## Which of the crystals of space group P3m1 has the wanted shear modulus?

The goal here is to find, among 12 crystals of space group P3m1, a crystal with a shear modulus of 27.6 GPa, within 1.0 GPa. Each candidate is calculated separately with PET-OMat-S+D3(BJ) in UPET. Earlier calculations give the volume per atom for every candidate, as shown in the following table.

| candidate | volume per atom (Å³) |
|---|---|
| Cd2HgS3 | 25.4 |
| Ga2AsP | 21.5 |
| MgZn2CdSe2S2 | 23.2 |
| Al3GaIn4Se6S2 | 25.8 |
| Al3Ga5Te2Se3S3 | 24.5 |
| ZrSiC2 | 13.2 |
| ZrHfSnS6 | 22.0 |
| Al2Ga4As3P3 | 21.5 |
| GaInS2 | 23.7 |
| Cd2SeS | 26.9 |
| InBSbP | 21.6 |
| HfPtS4 | 20.1 |

Earlier results for crystals of space group P3m1 show that those with a larger volume per atom mostly have a lower shear modulus. We use this to guide the choice of the next candidate. For Al3GaIn4Se6S2, the first candidate, the calculated shear modulus is 18.0 GPa. Too low. The next choice is MgZn2CdSe2S2, with a smaller volume per atom of 23.2 Å³, and it yields 21.3 GPa. Since the result is below the target, we look for a smaller volume per atom. Al2Ga4As3P3, at 21.5 Å³, gives 42.7 GPa. Drawing a straight line through the previous two points, the target should be near a volume per atom of 22.7 Å³. The nearest remaining candidate is ZrHfSnS6, at 22.0 Å³, which gives 26.9 GPa. Since this is close enough to 27.6 GPa, we have found the crystal and stop here after four runs.